The strain along [11-20] under uniaxial stress is to be found at which Ga2In2Sb3P (R3m) has a volume per atom of 30.84 Å³, within 0.03 Å³. Calculations are done with PBE in the unnamed code. Runs can be performed at the following settings only: 0, +1.5, +3 and +4.5 %.

A first run at 0 % gives 30.78 Å³. The value so far is too low. Since stretching a crystal usually gives it more volume, +1.5 % was run next. It gave 30.93 Å³. No available setting satisfies the tolerance. 0 % and +1.5 % are neighbours whose results enclose 30.84 Å³, but neither is close enough. 0 % is the closest, with 30.78 Å³. Linear interpolation between them gives about +0.6 %.